For K2TaNbO6 (P4mm), the biaxial strain in the (001) plane was varied to bring the density to 5.874 g/cm³, within 0.009 g/cm³. Each run was a PET-MAD-S 1.6+D3(BJ) calculation in UPET. Calculations could be done only for the settings -1.6, -0.8, 0, +0.8 and +1.6 %, and no values between or beyond these were available.

At 0 %, the first calculation gave 5.827 g/cm³. At this point the value was too low. From physics, stretching a crystal usually lowers its density. Following this, -0.8 % was run next and gave 5.872 g/cm³. This met the target of 5.874 g/cm³ within the tolerance, so the search was complete.